Target: an elastic constant C11 of 147.2 GPa, within 10.0 GPa. Candidates: 13 crystals of two elements. Method: MACE-MPA-0 in MACE, one candidate per run. Known values of volume per atom from earlier calculations:

| candidate | volume per atom (Å³) |
|---|---|
| CsP2 (cubic Laves) | 24.227 |
| InCu (CsCl type) | 17.779 |
| Ta6Cr7 (R-3m) | 14.808 |
| In3Rh2 (P-3m1) | 19.924 |
| TaNb (P4/nmm) | 18.312 |
| NbAg (P4/mmm) | 17.735 |
| BiSb7 (R3m) | 33.038 |
| VGa2 (P6_222) | 15.043 |
| Co2Ag3 (R-3m) | 15.326 |
| Si7Sn3 (R3m) | 24.663 |
| Ni6Pd (R-3) | 11.617 |
| Al2Ru (P4/mmm) | 16.779 |
| Ge11C (P3m1) | 21.587 |

The choice follows a trend from earlier results for crystals of two elements: where the volume per atom is larger, the elastic constant C11 is mostly lower. The search begins with Al2Ru, which gives 226.6 GPa. Since the value is too high, we try Ge11C. Its volume per atom of 21.587 Å³ is larger. The result is 126.4 GPa. By a straight line through the last two points, the target lies near a volume per atom of 20.589 Å³. We take In3Rh2, with 19.924 Å³, and obtain 150.6 GPa. This crystal is the one sought, and the search stops.